The task: among 13 crystals of two elements, find one whose elastic constant C12 is 43.87 GPa, within 4.00 GPa. We run PET-OMAD-S in UPET 0.3.1 for one crystal at a time. We already know the volume per atom of each candidate from earlier calculations:

| candidate | structure | volume per atom (Å³) |
|---|---|---|
| SnS2 | Fd-3m | 22.906 |
| SiSb2 | Pa-3 | 24.259 |
| BeTe | zinc blende | 22.129 |
| MgAg | CsCl type | 17.650 |
| SrAl2 | cubic Laves | 22.908 |
| LaS | rock salt | 24.694 |
| In2Te5 | I4/m | 33.163 |
| InSb | wurtzite | 34.602 |
| ScAl | CsCl type | 18.699 |
| LaIn3 | Cu3Au type | 25.977 |
| ScPt3 | Cu3Au type | 15.412 |
| YRh2 | cubic Laves | 17.149 |
| Li3Au | Fm-3m | 14.993 |

Earlier results for crystals of two elements show that those with a larger volume per atom mostly have a lower elastic constant C12. We use this to guide the choice.

We start with SrAl2. The result is 24.91 GPa. The result is too low. We move to a smaller volume per atom and take ScAl (18.699 Å³). It gives 65.12 GPa. Draw a straight line through the last two results. It reaches the target near a volume per atom of 20.923 Å³. The closest remaining candidate is BeTe (22.129 Å³), and it gives 40.23 GPa. So the search ends here, after three runs. This is the crystal we wanted.